# Worked example: which of the crystals that contain tellurium has the wanted minimum direct gap

We are given 10 crystals that contain tellurium. We look for one whose minimum direct gap equals 0.684 eV to within 0.040 eV. Each candidate is calculated separately with SCAN in VASP. Before these calculations, all structures had been relaxed with PBE. The mean atomic mass of each candidate is already known. It is listed below.

```
candidate      structure  mean atomic mass (u)
Zn2Cd3HgTe6         P3m1                   120
Zn2Cd3TeSe4           Cm                    91
MgCdTe2              R3m                    98
RbSrLaTeO6         F-43m                    54
KInTe2            I4/mcm                   102
Cd5Pb3Te8             Cm                   138
Bi2Te3              Pnma                   160
CdTe         zinc blende                   120
GeTe                 R3m                   100
Mn2TeSe            P-6m2                    79
```

Earlier results give us a guide for crystals that contain tellurium. In them, the mean atomic mass and the minimum direct gap mostly move in opposite directions. So a higher mean atomic mass points to a smaller minimum direct gap.

1. First we take Cd5Pb3Te8. Its minimum direct gap is 1.341 eV.
2. This is too high. So we choose a crystal with a higher mean atomic mass: Bi2Te3, with 160 u. It gives 0.683 eV.

This is within the tolerance. So this crystal is the one we were looking for.